We look for the crystal among 10 arsenic-doped crystals whose substitution energy is 3.0 eV, within 0.1 eV, and calculate the substitution energy of one candidate at a time with r2SCAN+rVV10 in VASP. Earlier calculations supply the change in volume per atom for all candidates, and the table below lists them.

| candidate | crystal structure | defect | change in volume (%) |
|---|---|---|---|
| SnS2 | CdI2 type | As-doped, cell of 27 atoms | -1.28 |
| WTe2 | P6_3/mmc | As-doped, cell of 24 atoms | -1.95 |
| ZnPbS2 | R3m | As-doped, cell of 28 atoms | 0.84 |
| Sc2Ge2Te5 | P-3m1 | As-doped, cell of 36 atoms | -1.86 |
| Al4C3 | R-3m | As-doped, +1.5% biaxial strain in the (0001) plane, cell of 28 atoms | 2.63 |
| NbWTe3S | P3m1 | As-doped, cell of 24 atoms | -1.39 |
| Mo4Te7Se | P3m1 | As-doped, cell of 36 atoms | -1.50 |
| Sc4GeTe7 | P-3m1 | As-doped, cell of 36 atoms | -2.08 |
| Mo2Te3S | P3m1 | As-doped, cell of 24 atoms | -1.51 |
| MoTe2 | P6_3/mmc | As-doped, cell of 24 atoms | 1.98 |

Earlier results indicate that, within arsenic-doped crystals, the substitution energy is mostly higher where the change in volume per atom is larger. This trend guides the selection.

We begin with As-doped SnS2 and obtain 2.0 eV. The value lies below the target, and As-doped ZnPbS2, with a larger change in volume per atom of 0.84 %, comes next. The calculation yields 2.3 eV. That is too low, so the next candidate has a larger change in volume per atom: As-doped MoTe2, at 1.98 %. It gives 3.1 eV. The search therefore ends with this crystal, after three runs.